Finding the strain along [11-20] under uniaxial stress that gives Se (P3_121) a chosen minimum direct gap

Using PBE+D3(BJ) in VASP, we search for the strain along [11-20] under uniaxial stress at which the minimum direct gap of Se (P3_121) comes to 0.560 eV, allowing a deviation of 0.007 eV. The setting must come from the list -2, -1, 0, +1 and +2 %, as these are the only values at which a run is possible.

At 0 %, the starting point, the calculation yields 0.504 eV. We are below the target but cannot yet tell which way to move, so we calculate at +2 % as well. This gives 0.557 eV. This meets the target 0.560 eV within the tolerance and ends the search after two runs.